This search looks for the biaxial strain in the (0001) plane that brings the minimum direct gap of PtSnS4 (P3m1) to 1.51 eV, to within 0.01 eV, using rev-vdW-DF2 calculations in VASP 6.6.1. The workflow accepts -3, -2, -1 and 0 % as settings and no others.

At -1 %, the first run yields 1.45 eV.

With one result too low and no direction known, the next run goes to -2 %. It gives 1.51 eV.

The result matches the target 1.51 eV within the tolerance, so no further runs are needed.